Search for a target ionisation energy among films that contain nickel

For 10 films that contain nickel, the question is which one reaches an ionisation energy of 5.799 eV within 0.090 eV. One candidate after another is calculated with r2SCAN, using VASP 6.6.1. Values of the mean nearest-neighbour distance, taken from earlier calculations, are shown for every candidate in the table.

```
candidate          crystal structure                    film  mean nearest-neighbour distance (Å)
CaZrNi2Sb2(11-20)                R3m                   6.5 Å                               2.5722
MgNiO2(001)                        –  8 Å, Ni at the surface                               2.0615
ScNiSb(110)             half-Heusler                   4.3 Å                               2.4288
NaNiO2(100)                     C2/m                   7.5 Å                               1.9704
HfNiSn(110)             half-Heusler                   4.3 Å                               2.4637
NiSi2P3(100)                    Imm2                   7.0 Å                               2.2028
NiTeSe(11-20)                   P3m1                   3.7 Å                               2.3633
BaNiF4(010)                   Cmc2_1                   7.2 Å                               2.0875
La2ZnNiO6(11-20)                 R-3                   5.5 Å                               1.9588
KMgNiIO6(11-20)                 P312                   5.2 Å                               1.9562
```

Previous results show a trend within films that contain nickel: a larger mean nearest-neighbour distance mostly goes with a lower ionisation energy. The search uses this to choose. For the first candidate, KMgNiIO6(11-20), the ionisation energy comes out as 6.186 eV. This is too high, so a crystal with a larger mean nearest-neighbour distance comes next: MgNiO2(001), whose mean nearest-neighbour distance is 2.0615 Å. It gives 4.337 eV. From a straight line through the two latest points, a mean nearest-neighbour distance of about 1.9782 Å is expected to meet the target. Next comes NaNiO2(100), whose mean nearest-neighbour distance of 1.9704 Å is the closest available, with a result of 5.786 eV. That crystal meets the target of 5.799 eV, and the search stops here.